Among 10 crystals that contain tantalum, a crystal with a longitudinal speed of sound of 5.788 km/s ± 0.100 km/s is sought. Candidates are calculated one after another using SevenNet at the SevenNet-l3i5 level.

The table below lists the mean nearest-neighbour distance of the candidates, as determined in earlier calculations.

```
candidate,structure,mean nearest-neighbour distance (Å)
TaNb3In2Ge4Sb2,I4mm,2.757
LiTaNbAgO6,R3,1.994
Hf2TaC2N,P-3m1,2.267
NaTaAs2,R-3m,2.746
Ta5VN6,P-62m,2.053
Y2TaNbO8,P2,1.995
LiScTaS4,P2/m,2.514
TiTa2V5C4,P3m1,2.051
ScTa2AlO8,P2,1.943
LuTaSi2O8,I-4m2,1.724
```

Earlier results for crystals that contain tantalum show that those with a larger mean nearest-neighbour distance mostly have a lower longitudinal speed of sound. This is used to guide the choice of candidates.

Starting with LuTaSi2O8, a value of 7.181 km/s was obtained. To bring the value down, the search moved to a larger mean nearest-neighbour distance: TiTa2V5C4, with 2.051 Å, gave 6.095 km/s. Joining the last two results by a straight line, the target corresponds to a mean nearest-neighbour distance of approximately 2.143 Å. The calculation for Ta5VN6, the nearest remaining candidate at 2.053 Å, gave 6.110 km/s. Against the expected trend, Ta5VN6 moved the value further from the target. Factors other than the mean nearest-neighbour distance therefore play a part, and the search goes on. Since the value was above the target, Hf2TaC2N was tried next, with a larger mean nearest-neighbour distance of 2.267 Å. The result was 5.801 km/s. With this result inside the tolerance, the search among the crystals was concluded after four runs.